Change in volume per atom across beryllium-doped crystals: a search for a target value

We search among 8 beryllium-doped crystals for one with a change in volume per atom of −1.32 % within 0.20 %, computing one candidate at a time with r2SCAN+D3(BJ) in the unnamed code. The table below lists the distance to the site's neighbours of each candidate from earlier calculations.

```
candidate	crystal structure	defect	mean distance to neighbours (Å)
SnS2	CdI2 type	Be-doped, cell of 27 atoms	2.40
SiC	P6_3mc	Be-doped, cell of 48 atoms	1.91
InSe	R3m	Be-doped, cell of 28 atoms	2.45
SnSe2	CdI2 type	Be-doped, cell of 27 atoms	2.54
SiO2	P4_2/mnm	Be-doped, cell of 48 atoms	1.81
MgGeP2	I-42d	Be-doped, cell of 40 atoms	2.26
Cu2ZnSnS4	I-42m	Be-doped, cell of 32 atoms	2.15
PtSe2	CdI2 type	Be-doped, cell of 27 atoms	2.44
```

Among beryllium-doped crystals, a larger distance to the site's neighbours has mostly gone together with a smaller change in volume per atom in earlier results, and the search makes use of this.

For Be-doped PtSe2, the first candidate, we obtain a change in volume per atom of −3.89 %. This is too low, so we take a crystal with a smaller distance to the site's neighbours next: Be-doped Cu2ZnSnS4, whose distance to the site's neighbours is 2.15 Å. It gives −1.92 %. Since the result is too low, we go to a smaller distance to the site's neighbours: Be-doped SiC, at 1.91 Å, gives −0.22 %. We end the search after three runs with no crystal found. Applied to the values obtained, the rule that guides the search requires a distance to the site's neighbours between 1.91 Å and 2.15 Å. All untried candidates lie outside this window. The closest value is Be-doped Cu2ZnSnS4's, −1.92 %.